Target: a density of 5.094 g/cm³ ± 0.020 g/cm³ for Si3SnO8 (Immm). Setting varied: biaxial strain in the (010) plane. Method: MACE-MPA-0 in MACE. Runs are available only at -3, -1.5, 0, +1.5 and +3 %.

The search starts at 0 %, where the value is 4.976 g/cm³. Because stretching a crystal usually lowers its density, a value that is too low calls for a move toward −1.5 %. That run gives 5.094 g/cm³. The search is complete after two runs, since this value is within the tolerance.